This search examines 9 crystals of space group P3m1 for a longitudinal speed of sound of 4.671 km/s, with a tolerance of 0.100 km/s. Each candidate is calculated individually with PET-MAD-S 1.6, using UPET 0.3.1. Values of the volume per atom from earlier calculations are listed below for all candidates.

```
candidate    volume per atom (Å³)
AlGa3Bi2As2                27.316
GaIn2P3                    23.886
V2WCN2                      9.261
In4SbAs2P                  29.224
Ga3In2AuSb6                30.868
ZrWC                       14.278
Al2InP3                    22.185
MgCuSe2                    23.308
Nb5MoP3C3                  13.430
```

Earlier results for crystals of space group P3m1 show that those with a larger volume per atom mostly have a lower longitudinal speed of sound. This guides the choice of candidates. Starting with Ga3In2AuSb6, one obtains a longitudinal speed of sound of 3.456 km/s. Since the result is too low, the search moves to a smaller volume per atom. The candidate GaIn2P3, whose volume per atom is 23.886 Å³, gives 5.042 km/s. Drawing a straight line through the two most recent results, one expects the target at a volume per atom of roughly 25.519 Å³. Among those left, AlGa3Bi2As2 (27.316 Å³) is nearest, and its result is 3.896 km/s. On the basis of the results so far and the rule that guided the search, the wanted crystal should have a volume per atom between 23.886 Å³ and 27.316 Å³. None of the remaining untried candidates lies in that range, so the search ends here without a match. The closest result was that of GaIn2P3, with 5.042 km/s.